The problem is to find which of 10 crystals of space group P31m that contain sulfur has an electronic permittivity of 7.177, within 0.200. The electronic permittivity is calculated with PBEsol in VASP 6.6.1, for one candidate at a time. Earlier calculations provide the band gap for every candidate. These values are collected below.

| candidate | band gap (eV) |
|---|---|
| Zn6Se5S | 1.4 |
| Mg6SeS5 | 3.1 |
| MgCd5S6 | 1.4 |
| Mg5ZnS6 | 3.1 |
| Al2GaAg3S6 | 1.3 |
| Mg2Zn3CdS6 | 2.1 |
| Zn3SiGe2C3S3 | 1.4 |
| MgZn5S6 | 2.3 |
| Zn3Si2GeC3S3 | 1.3 |
| Mg5CdS6 | 2.9 |

For crystals of space group P31m that contain sulfur, earlier results indicate that the electronic permittivity is mostly lower where the band gap is larger. The choice of candidate is guided accordingly. The search starts at Zn3Si2GeC3S3, whose calculated electronic permittivity is 8.008. Since the value is too high, the next candidate should have a larger band gap. We choose Zn6Se5S (1.4 eV), which gives 7.044. This crystal is therefore the one sought, and the search ends here.